Searching crystals that contain zinc for a given Debye temperature

This page records a search among 13 crystals that contain zinc for a Debye temperature of 214.1 K (tolerance 20.0 K). Each candidate was calculated individually with PBEsol as implemented in the unnamed plane-wave code. The volume per atom of each candidate is known from earlier calculations and is listed in the table below.

```
candidate            volume per atom (Å³)
ScZnCu (Cmcm)                      15.654
Zn5CdTe6 (P31m)                    28.861
Li2ZnAl (F-43m)                    14.490
Zn4TeSe2S (P3m1)                   22.885
Zn5Te2Se3 (R3m)                    24.547
Zn2GaAgS4 (I-42m)                  20.057
Zn3Al3Sb2AsSe3 (Cm)                24.702
ZnFe2Co4Si (P4/nmm)                10.857
Zn3Te2Se (P3m1)                    26.029
Mg4ZnO5 (Immm)                      9.426
Zn4SiGe3O12 (R3)                    9.268
ZnMoN2 (P6_3/mmc)                   9.646
Zn4SiSnO8 (F-43m)                  10.625
```

Earlier results for crystals that contain zinc show that those with a larger volume per atom mostly have a lower Debye temperature. This tendency guides the choice of the next candidate.

The first candidate is Zn2GaAgS4, whose Debye temperature comes out as 308.2 K.

As the result exceeds the target, the search moves to a larger volume per atom. The next candidate, Zn5Te2Se3 (24.547 Å³), yields 250.0 K.

Linear estimate from the last two points: target at a volume per atom of about 27.317 Å³. Closest remaining candidate: Zn3Te2Se, at 26.029 Å³. Result: 237.1 K.

The last two results define a straight line. It reaches the target at a volume per atom of about 28.671 Å³. Among those left, Zn5CdTe6 is closest, at 28.861 Å³, and gives 209.3 K.

The result falls within the tolerance, so this crystal is the one that was looked for, and the search ends after four runs.